For ZrHf3WMoN6 (R3), the biaxial strain in the (0001) plane was sought at which the volume per atom equals 11.32 Å³, within 0.03 Å³. The answer was obtained from PBEsol calculations in the unnamed code. No runs can be made at settings other than -1.2, 0, +1.2 and +2.4 %.

The search was started at +2.4 %, where 11.52 Å³ was obtained. So far the value is too high. The next setting, +1.2 %, was picked on the side indicated by the fact that stretching a crystal usually gives it more volume, and it gave 11.33 Å³. This lies within the tolerance, and the search was stopped after two runs.